Which of these 8 crystals that contain indium has a formation energy of -1.17 eV/atom, give or take 0.04 eV/atom? We work through them one by one with LDA runs in CP2K.

Each candidate's volume per atom is known from previous calculations and listed below.

| candidate | volume per atom (Å³) |
|---|---|
| In2S3 (R-3m) | 21.238 |
| InSbTe3 (P2/m) | 30.356 |
| GaInSe2 (P-6m2) | 26.031 |
| In4Te2SeS (P3m1) | 30.530 |
| AlInO3 (I4/mcm) | 9.654 |
| YAl3In2N6 (Cm) | 12.800 |
| In3As2P (Imm2) | 26.696 |
| Al5InN6 (C2/m) | 8.845 |

In earlier results for crystals that contain indium, those with a larger volume per atom mostly showed a higher formation energy. So we lean on the volume per atom when choosing. First candidate: GaInSe2, with a formation energy of -0.51 eV/atom. Too high, so we chose In2S3, with a smaller volume per atom of 21.238 Å³. It gives -0.69 eV/atom. The last result is above the target, so the search moves to a smaller volume per atom. YAl3In2N6, with 12.800 Å³, gives -1.17 eV/atom. That settles it: this is the crystal we were looking for.